## Searching crystals of three elements for a given band gap

So we have 10 crystals of three elements to pick from. Target band gap: 3.874 eV, tolerance 0.200 eV. Calculations are vdW-DF in SIESTA 5.4.2, one crystal at a time. The geometries here were relaxed with LDA first. These calculations used them as they were. The table lists the mean atomic mass for each candidate. We have those numbers already.

```
candidate,mean atomic mass (u)
Cu11Ag3Ir2 (P3m1),88
Si2GeN4 (P2_1/m),26
CoPdSi (P-62m),64
Li2MnO3 (C2/m),19
LiNbO3 (R-3),30
ZrHfO4 (P-4m2),56
LaCo2Ge (R-3m),82
HfTiO4 (P-4m2),48
HfTiSi2 (Pmc2_1),71
Co2Cu11Ag3 (P3m1),71
```

We look at earlier results for crystals of three elements. Those with a higher mean atomic mass mostly show a smaller band gap. So we choose with that in mind.

We start with Cu11Ag3Ir2. Its band gap comes out at 0.000 eV.

Too low. So next we want a lower mean atomic mass. That's LiNbO3, at 30 u. It gives 3.958 eV.

Good. This is the crystal we wanted.